The aim is to find the pressure at which the density of Pd2Si (Pnnm) reaches 10.142 g/cm³, within 0.060 g/cm³. This is determined by a series of r2SCAN calculations in VASP 6.6.1. Within this study, a crystal can be evaluated at 0, 5, 10 and 15 GPa only.

The first run, at 0 GPa, gives 8.897 g/cm³.
The result up to this point is too low. Given that pressure raises the density, the setting 10 GPa is examined next. It gives 9.486 g/cm³.
The last step moved in the right direction but not far enough. The next run is therefore made further on, at 15 GPa, and gives 10.176 g/cm³.
With this result inside the tolerance, the search is complete after three runs.